Finding the biaxial strain in the (010) plane at which Nb2O5 (Pmm2) reaches a target volume per atom

For Nb2O5 (Pmm2), which biaxial strain in the (010) plane brings the volume per atom to 12.45 Å³? We accept a result within 0.03 Å³. Calculations are done with PBEsol, using VASP. Runs are possible only at -1.6, -0.8, 0, +0.8 and +1.6 %.

The first run is at -1.6 %. It gives 12.04 Å³. So far the value is too low. Physics helps here: stretching a crystal usually gives it more volume. The next run therefore uses -0.8 % and gives 12.17 Å³. Draw a straight line through the last two points. It hits the target near +0.92 %. The next run is at +0.8 % and gives 12.44 Å³. The tolerance is met, and no further run is needed.